At which biaxial strain in the (0001) plane does the volume per atom of Zn2PCl (P3m1) reach 23.006 Å³, within 0.060 Å³? Calculations with PBE+D3(BJ) in ABINIT answer this. Only the settings 0, +1, +2 and +3 % are available for a run, and the search stays within them.

We start at +2 % and obtain 22.835 Å³. The current result is too low. Since stretching a crystal usually gives it more volume, the next run moves to +3 %, which gives 23.147 Å³. No available setting meets the target of 23.006 Å³. The neighbouring settings +2 % and +3 % bracket it, yet both miss the tolerance. Of the two, +3 % comes closest at 23.147 Å³, and a linear interpolation places the target near +2.5 %.